Which of 17 crystals that contain tin has a density of 7.45 g/cm³, within 0.30 g/cm³? The density is calculated with LDA in SIESTA 5.4.2, one candidate at a time.

The following table gives the mean atomic mass of each candidate, known before the search.

```json
[
  {"candidate": "SnS (Pnma)", "mean atomic mass (u)": 75},
  {"candidate": "Mg2GeSnN4 (Pc)", "mean atomic mass (u)": 37},
  {"candidate": "Nb2VSnO8 (Imm2)", "mean atomic mass (u)": 40},
  {"candidate": "BaAl2SnO6 (P4/mmm)", "mean atomic mass (u)": 41},
  {"candidate": "SnSe (NiAs type)", "mean atomic mass (u)": 99},
  {"candidate": "MoSnSe4 (P2/m)", "mean atomic mass (u)": 88},
  {"candidate": "Si2SnO6 (C222)", "mean atomic mass (u)": 30},
  {"candidate": "PtSnSb (Pmn2_1)", "mean atomic mass (u)": 145},
  {"candidate": "Hf2MoSnS8 (P3m1)", "mean atomic mass (u)": 69},
  {"candidate": "Sn4TeSeS6 (Pm)", "mean atomic mass (u)": 73},
  {"candidate": "SnPbO3 (P4mm)", "mean atomic mass (u)": 75},
  {"candidate": "HfSnO4 (F-43m)", "mean atomic mass (u)": 60},
  {"candidate": "SnSb5 (R32)", "mean atomic mass (u)": 121},
  {"candidate": "InCo3Au3Sn (Pmm2)", "mean atomic mass (u)": 125},
  {"candidate": "VSnSeS3 (P3m1)", "mean atomic mass (u)": 57},
  {"candidate": "SnPbSbCl (Amm2)", "mean atomic mass (u)": 121},
  {"candidate": "CdGe2SnO7 (C2)", "mean atomic mass (u)": 44}
]
```

For crystals that contain tin, earlier results link a higher mean atomic mass to a higher density in most cases. Candidates are chosen with this in mind.

The calculation for Sn4TeSeS6 comes first and yields 5.20 g/cm³. Since the value is below the target, the search moves to a higher mean atomic mass. SnSe, at 99 u, yields 6.17 g/cm³. A straight line through the two latest results gives a mean atomic mass of about 133 u. InCo3Au3Sn comes nearest with 125 u, and its result is 12.74 g/cm³. Too high. A crystal with a lower mean atomic mass is chosen, SnSb5 (121 u), and gives 7.46 g/cm³. This crystal is the one sought, and the search stops after four runs.